This section finds the share of Al replaced by Cd that gives Al2Ni (CdI2 type) a lattice parameter a of 2.8557 Å, within 0.0050 Å. All runs used MACE-MPA-0 as implemented in MACE 0.3.16. Only 0, 5.56, 12.5 and 25 % are available as settings for the runs.

Starting at 12.5 %, we obtain 2.8712 Å. The value exceeds the target. A second run at 25 % gives 2.8809 Å.

The value moved away from the target. The next run, at 5.56 % on the other side, gives 2.8467 Å. 5.56 % and 12.5 % are adjacent settings, and the target of 2.8557 Å falls between their results. Neither result lies within the tolerance. The search therefore ends without a match. The nearest result is 2.8467 Å, from 5.56 %. By linear interpolation, the target would be reached near 8.1 %.